Goal: pick, from 9 crystals that contain aluminium, a crystal with a mean nearest-neighbour distance of 2.581 Å within 0.030 Å. The mean nearest-neighbour distance comes from r2SCAN runs in VASP, one candidate at a time.

Each candidate's mean atomic mass is already known and appears below.

```
candidate,mean atomic mass (u)
HfAl2Ru (F-43m),83.38
AlGaInN3 (Cm),42.26
TiAlCu2 (Heusler),50.49
ScAl2GaSb4 (P4/mmm),81.96
AlW (WC type),105.41
Al2AsP (Ima2),39.96
CsRbAl2Cl6 (F-43m),48.50
Al2NiCu (P4/mmm),44.05
ScTa2AlO8 (P1),46.82
```

Earlier results show a trend within crystals that contain aluminium. A higher mean atomic mass mostly comes with a larger mean nearest-neighbour distance, which points to the next candidate.

1. The first candidate is AlGaInN3, with a mean nearest-neighbour distance of 1.941 Å.
2. Too low. The next choice is HfAl2Ru, with a higher mean atomic mass of 83.38 u, and it returns 2.725 Å.
3. From the last two results, a linear estimate gives a mean atomic mass of about 75.83 u. The closest candidate left is ScAl2GaSb4 (81.96 u), which gives 2.870 Å.
4. ScAl2GaSb4 breaks the rule of thumb and moves the value away from the target. Other factors besides mean atomic mass clearly matter, so the search proceeds. To bring the value down, we pick a crystal with a lower mean atomic mass, TiAlCu2 at 50.49 u. It gives 2.591 Å.

This crystal fits the target of 2.581 Å, and the search stops here.